**Solution: picking one of the crystals of space group Pm that contain nitrogen with a set density**

Question: which of the 12 crystals of space group Pm that contain nitrogen reaches a density of 5.417 g/cm³, within 0.100 g/cm³? It is answered by calculating one candidate at a time with SevenNet-l3i5 in SevenNet.

The mean atomic mass of each candidate is already known:

| candidate | mean atomic mass (u) |
|---|---|
| AlGaInBN4 | 34.80 |
| Ga4PN3 | 43.99 |
| Nb3Ga3N8 | 42.85 |
| Si3GeC2N8 | 20.93 |
| Hf2Si3PbN8 | 54.32 |
| Sc2AlGaN4 | 30.33 |
| AlIn2BN4 | 40.43 |
| Ge5SnN8 | 42.42 |
| HfTiRu2N2 | 76.09 |
| GaIn3As2N2 | 74.01 |
| Ga3InAs2N2 | 62.73 |
| Ti4Nb2C3N3 | 37.94 |

To choose the next candidate, use the trend seen earlier for crystals of space group Pm that contain nitrogen: those with a higher mean atomic mass mostly have a higher density. For GaIn3As2N2, the first candidate, the calculation gives 6.128 g/cm³. That is too high, so a crystal with a lower mean atomic mass comes next: Ga3InAs2N2, with a mean atomic mass of 62.73 u. It gives 5.732 g/cm³. The straight line through the last two points meets the target at a mean atomic mass near 53.76 u. The candidate closest to this is Hf2Si3PbN8 (54.32 u): 6.652 g/cm³. Against the rule of thumb, Hf2Si3PbN8 moved the value away from the target. The mean atomic mass alone does not decide, and the search goes on. Since the value is too high, the search moves to a lower mean atomic mass. The choice is Ge5SnN8 (42.42 u), which gives 5.252 g/cm³. A straight line through the last two results puts the target at a mean atomic mass of about 43.82 u. Of the crystals left, Ga4PN3 comes nearest (43.99 u) and gives 5.408 g/cm³. The search therefore ends here, after five runs, with the crystal that reaches 5.417 g/cm³.